**Finding a target density among crystals of space group Cm**

Here we have 10 crystals of space group Cm. We want one whose density is 2.4 g/cm³, give or take 0.2 g/cm³. The runs use PBE+D3(BJ) in VASP 6.6.1, one candidate at a time.

We start from the mean atomic mass, which is known for all candidates:

```
candidate    mean atomic mass (u)
W2Mo2Te3S5                  91.89
AlB3PN3                     16.55
Sb2Te2Se                   115.54
Zr2Hf2Se3S5                 78.05
HfTiSe2S2                   74.74
ZrHfNbTe6                  125.36
AlB5P3N3                    18.00
Pt2SnSe5S                  103.98
WSeS                        98.29
Sb2As2Te5Se                111.03
```

Earlier results for crystals of space group Cm show a pattern. Those with a higher mean atomic mass mostly have a higher density. We use this to choose the next candidate.

The search begins with Sb2Te2Se, which gives 6.6 g/cm³.

This lies above the target. So we move to a lower mean atomic mass. AlB5P3N3 has 18.00 u and gives 2.5 g/cm³.

This is the crystal we want. It took two runs to find it.